# Which strain along [001] under uniaxial stress gives LiC (Immm) the mean nearest-neighbour distance I wanted

The question is at which strain along [001] under uniaxial stress the mean nearest-neighbour distance of LiC (Immm) reaches 1.734 Å, within 0.001 Å. I answered it with PET-MAD-S 1.6 calculations in UPET. Keep in mind that I can only compute at -1.5, 0, +1.5 and +3 %.

My first run was at 0 %, which gives 1.731 Å. So far the value is too low. We know that stretching a crystal usually moves its atoms apart, so the next setting I tried was +1.5 %. It gave 1.734 Å. That meets the target within the tolerance, after two runs.